Can one of 14 films with (010) faces reach a density of states near the Fermi level of 0.24 states/eV per atom? A match within 0.02 states/eV per atom counts. We test candidates one after another with r2SCAN, run in VASP.

Earlier calculations supply one number per candidate: its mean nearest-neighbour distance. The table gives these numbers.

| candidate | crystal structure | film | mean nearest-neighbour distance (Å) |
|---|---|---|---|
| Ta2WMo2(010) | Fmmm | 9.1 Å | 2.722 |
| ReW3(010) | Immm | 8.9 Å | 2.667 |
| NiPdSi2(010) | Pmmn | 8.2 Å | 2.343 |
| W3Mo2(010) | Fmmm | 6.7 Å | 2.682 |
| ZrTiN2(010) | C2/m | 7.8 Å | 2.071 |
| YNiC2(010) | Amm2 | 9.0 Å | 1.794 |
| TaAsO(010) | P2_1/c | 11.3 Å | 2.165 |
| Cu2Pt(010) | P2_1/m | 4.1 Å | 2.519 |
| MoP2(010) | Cmc2_1 | 11.1 Å | 2.265 |
| ScTi2N3(010) | Immm | 8.6 Å | 2.079 |
| TaWSi(010) | Ima2 | 9.0 Å | 2.542 |
| HfTi2CN2(010) | Immm | 8.8 Å | 2.111 |
| HfTiSiGe(010) | P2_1/m | 7.4 Å | 2.541 |
| CoPtSi2(010) | Pmc2_1 | 17.7 Å | 2.280 |

Among films with (010) faces, a larger mean nearest-neighbour distance mostly goes with a higher density of states near the Fermi level, according to earlier results. The search uses this to pick the next candidate.

1. The first candidate is HfTiSiGe(010). Its density of states near the Fermi level comes out at 0.58 states/eV per atom.
2. That is too high. So the next crystal should have a smaller mean nearest-neighbour distance. We pick TaAsO(010), with 2.165 Å. It gives 0.23 states/eV per atom.

That matches the target of 0.24 states/eV per atom. The search ends here, after two runs.